The biaxial strain in the (001) plane required for a prescribed density in SiC (zinc blende)

This search targets a density of 3.234 g/cm³ (within 0.004 g/cm³) for SiC (zinc blende) by varying the biaxial strain in the (001) plane. All runs use SCAN in GPAW. I could only run calculations at -1, -0.5, 0, +0.5 and +1 %, so the answer is restricted to these settings.

A first calculation at 0 % results in 3.211 g/cm³. At this point my result was too low. It is known that stretching a crystal usually lowers its density, so the next setting I chose was -0.5 %, and it yielded 3.233 g/cm³. This matches the target of 3.234 g/cm³ within the tolerance, so I stopped the search after two runs.